### Si2GeO6 (C2): steering its uniaxial stress with the strain along [100] under uniaxial stress

Which strain along [100] under uniaxial stress brings the uniaxial stress of Si2GeO6 (C2) to 0.464 GPa, give or take 0.100 GPa? Runs with PBE in CP2K settle it. The available runs cover -1.5, -0.75, +0.75 and +1.5 % and nothing in between.

A first run at +1.5 % returns 0.992 GPa. So far the result is too high, and more stretching needs more tensile stress. That points the search toward +0.75 %, where the value becomes 0.524 GPa. At +0.75 %, with 0.524 GPa, the target of 0.464 GPa is met. The search took two runs.